Calculations with r2SCAN+D3(BJ) in GPAW 26.7.0 determine at which strain along [110] under uniaxial stress the minimum direct gap of AlP (zinc blende) reaches 3.964 eV, to within 0.020 eV. The accessible settings are limited to -4.5, -3, -1.5 and 0 %.

The search starts at 0 %, which gives 4.004 eV.

Starting from an end of the range gave a value that was too high. All remaining settings lie on one side, and -1.5 % is next. The result is 3.952 eV.

That result meets the target of 3.964 eV within the tolerance. The search stops after two runs.